Goal: find the biaxial strain in the (010) plane that brings the density of TaNbVCN2 (Amm2) to 8.850 g/cm³, give or take 0.030 g/cm³. Method: PET-OMat-S, code: UPET 0.3.1. The setup allows runs at -3, -1.5, 0, +1.5 and +3 % and at nothing in between.

Our first setting is 0 %. It gives 9.199 g/cm³. The value so far is too high. Since stretching a crystal usually lowers its density, the next setting to try is +1.5 %, which gives 9.027 g/cm³.

Drawing a straight line through the last two points puts the target near +3.0 %. So we go to +3 %, which gives 8.855 g/cm³. This is close enough to the target of 8.850 g/cm³, and the search stops after three runs.